### TiCu4S4 (I-42m): finding the thickness of a film with (001) faces that gives the wanted minimum direct gap

The task: find the thickness of a film with (001) faces at which TiCu4S4 (I-42m) has a minimum direct gap of 1.453 eV, within 0.008 eV. We use PBEsol in GPAW 26.7.0 for each run. Only a fixed set of settings can be run: 5.2, 10.5, 15.7 and 20.9 Å.

The first run, at 10.5 Å, gives 1.294 eV.

This is below the target. One point alone shows no direction, so we add a run at 20.9 Å. It gives 1.449 eV. That is within the tolerance, so the search stops here.